One candidate at a time, PBE calculations in VASP give the density of states near the Fermi level of 10 crystals with the Heusler structure that contain indium, until one reaches 1.5 states/eV per atom within 0.1 states/eV per atom. Values of the mean nearest-neighbour distance, known from earlier calculations, are available for every candidate:

```
candidate  mean nearest-neighbour distance (Å)
Mg2MnIn                                   2.97
Sr2NdIn                                   3.67
Li2MgIn                                   2.91
YInAu2                                    3.03
LuInCu2                                   2.85
InAuPd2                                   2.82
SmLuIn2                                   3.29
MgInAg2                                   2.93
ScInAg2                                   2.95
InAg2Au                                   2.91
```

Earlier results for crystals with the Heusler structure that contain indium show that those with a larger mean nearest-neighbour distance mostly have a higher density of states near the Fermi level. The search uses this to choose the next candidate.

First calculated is Li2MgIn. Its density of states near the Fermi level comes out as 0.3 states/eV per atom.

To raise the result, the search moves to a larger mean nearest-neighbour distance, choosing SmLuIn2 (3.29 Å). Its result is 2.4 states/eV per atom.

A straight line through the last two results puts the target at a mean nearest-neighbour distance of about 3.13 Å. Of the remaining candidates, YInAu2 comes nearest, at 3.03 Å, and gives 0.4 states/eV per atom.

The search ends without a match. Based on the results so far and the rule that guided the search, the wanted crystal should have a mean nearest-neighbour distance between 3.03 Å and 3.29 Å, but none of the untried candidates falls in this range. The closest result came from SmLuIn2, with 2.4 states/eV per atom.